### Worked example: a target band gap among crystals that contain nitrogen

Problem: 11 crystals that contain nitrogen are candidates for a band gap of 2.201 eV, within 0.100 eV. We calculate them one by one with G0W0@PBE in VASP 6.6.1. The structures had been relaxed beforehand with a different method, PBE.

The candidates, with their known mean atomic mass:

```
candidate    structure  mean atomic mass (u)
SrCN2             R-3m                 31.91
YAl3N4            Cmmm                 28.23
Sc3GaIn2N6          R3                 43.19
Sc3InN4         P4/mmm                 38.21
Ga3AlN4          P-43m                 36.52
GaAlN2             R3m                 31.18
GaAlN2           I-42d                 31.18
ScAlIn2N4         P3m1                 44.70
MgGeN2            R-3m                 31.24
YSc2Al2InN6         C2                 35.97
Al2InN3           Imm2                 35.13
```

Earlier results for crystals that contain nitrogen show that a higher mean atomic mass mostly goes with a smaller band gap. This guides the choice. The search begins with ScAlIn2N4, giving 1.507 eV. To bring the value up, we choose a lower mean atomic mass. Sc3GaIn2N6 has 43.19 u and gives 2.200 eV. This is the one looked for. It agrees with 2.201 eV within the tolerance.